To identify which of 13 crystals of three elements has a band gap of 4.68 eV, within 0.10 eV, candidates are calculated singly with r2SCAN in the unnamed plane-wave code. The table lists the formation energy of the candidates, as obtained in earlier calculations.

```
candidate	formation energy (eV/atom)
Zr2TiO6 (C222)	-3.299
Nb4As3C (P3m1)	-0.508
Al2RuMo5 (P-4m2)	-0.248
ZrCoBi (half-Heusler)	-0.434
NbPO5 (P4/nmm)	-2.692
Zr3TiO8 (Amm2)	-3.561
SiPb6O8 (F-43m)	-1.609
InCu6Sn (Pmm2)	0.302
HfGe3O8 (I4/mmm)	-1.635
Be3CdO4 (I-42m)	-2.310
NiIrSi2 (Pmm2)	-0.497
AlWO4 (P2_1/c)	-2.564
LaIr3B2 (P6/mmm)	-0.704
```

Among crystals of three elements, those with a higher formation energy have mostly had a smaller band gap in earlier results, and the search uses this as a guide.

For Be3CdO4, the first candidate, the band gap comes out as 3.66 eV. Since the value falls short of the target, a crystal with a lower formation energy is chosen next. This is Zr2TiO6, at -3.299 eV/atom, which gives 4.71 eV. At 4.71 eV, the result for Zr2TiO6 meets the target. In total, two runs were made.